Finding a crystal with a wanted minimum direct gap among crystals that contain selenium

Among 11 crystals that contain selenium, I looked for one with a minimum direct gap of 1.694 eV, within 0.050 eV, calculating the minimum direct gap with PBEsol in VASP for one candidate at a time.

For each candidate, the formation energy has been calculated previously and is given in the following table.

\begin{tabular}{lrr}
\hline
candidate & structure & formation energy (eV/atom) \\
\hline
Y2Se2S & P-6m2 & -1.6961 \\
MgZnAl4Se8 & F-43m & -0.8793 \\
LaAlSe3 & R-3c & -1.3289 \\
CsKSe & half-Heusler & -1.0572 \\
NaInCd2Se4 & I-42m & -0.6520 \\
CuAsSe2 & R3m & 0.0074 \\
Pb4SeS3 & Pm & -0.5330 \\
Cd2TeSe & Pmc2\_1 & -0.4574 \\
CsRbSe & P4/nmm & -1.0738 \\
Cd5Te4Se & I-4m2 & -0.4075 \\
SrAg4Se2I2 & P4/mmm & -0.5467 \\
\hline
\end{tabular}

For crystals that contain selenium, earlier results indicate that the minimum direct gap is mostly smaller where the formation energy is higher. The choice of candidates followed this.

Starting with CsKSe, I obtained a minimum direct gap of 2.312 eV.

This value is too high. A higher formation energy was called for, so I chose NaInCd2Se4, at −0.6520 eV/atom, which gave 0.897 eV.

Joining the last two results by a straight line suggests a formation energy of about −0.8802 eV/atom. I took MgZnAl4Se8 (−0.8793 eV/atom), the nearest of those left, and obtained 1.673 eV.

The search can stop here, as this crystal matches the target value, 1.694 eV.